To find out which biaxial strain in the (001) plane gives W2Si3Ge (Cm) a mean nearest-neighbour distance of 2.613 Å, within 0.002 Å, we carry out a series of MACE-MPA-0 calculations in MACE. Calculations are available only at the following settings: -3.6, -2.4, -1.2 and 0 %.

Starting at −1.2 %, the result is 2.602 Å. The value so far is too low. Since stretching a crystal usually moves its atoms apart, the next setting to try is 0 %, which gives 2.612 Å. This is within the tolerance, so the search ends here after two runs.